Calculations with PET-OMAD-S in UPET were made one candidate at a time to find which of 10 crystals of space group P-3m1 had a minimum optical phonon frequency of 63.1 cm⁻¹, with a tolerance of 3.0 cm⁻¹. Already known for all candidates was the mean atomic mass, as shown in the following table.

| candidate | mean atomic mass (u) |
|---|---|
| In3Cu2 | 94.3 |
| SrZn2P2 | 56.1 |
| Cd2PbSe2S | 103.7 |
| SrZn2N2 | 49.3 |
| Zr3Hf3Al6C10 | 49.6 |
| NbGaC2 | 46.7 |
| SrZn2As2 | 73.6 |
| K2W3O9 | 55.3 |
| Y3Mg2Sn | 72.3 |
| Sr2CaTe3 | 99.7 |

Among crystals of space group P-3m1, a higher mean atomic mass had mostly gone with a lower minimum optical phonon frequency in earlier results. The choice of candidates followed this trend. For Y3Mg2Sn, the first candidate, the minimum optical phonon frequency was 77.1 cm⁻¹. This was too high, so a crystal with a higher mean atomic mass was taken next: SrZn2As2, whose mean atomic mass was 73.6 u. It gave 69.1 cm⁻¹. The value lay above the target. The next candidate therefore had a higher mean atomic mass: In3Cu2, with 94.3 u, which gave 62.0 cm⁻¹. With this, the crystal in question had been found, and the search concluded.